## In4As3P (Cmm2): adjusting the biaxial strain in the (100) plane to match a given density

In this exercise we ask at which biaxial strain in the (100) plane the density of In4As3P (Cmm2) reaches 4.992 g/cm³, within 0.010 g/cm³. We answer it with PBE calculations in the unnamed plane-wave code. Keep in mind that results can be obtained for 0, +1.2, +2.4 and +3.6 % only, so those are the settings we can check.

Run one is at 0 % and yields 5.154 g/cm³.

The value so far is too high. Since stretching a crystal usually lowers its density, the next setting should be +1.2 %. It gives 5.075 g/cm³.

From the last two results, a straight line suggests about +2.5 %. So we try +2.4 %, the nearest available setting. The result is 4.991 g/cm³.

That is close enough to the target of 4.992 g/cm³, and we can stop.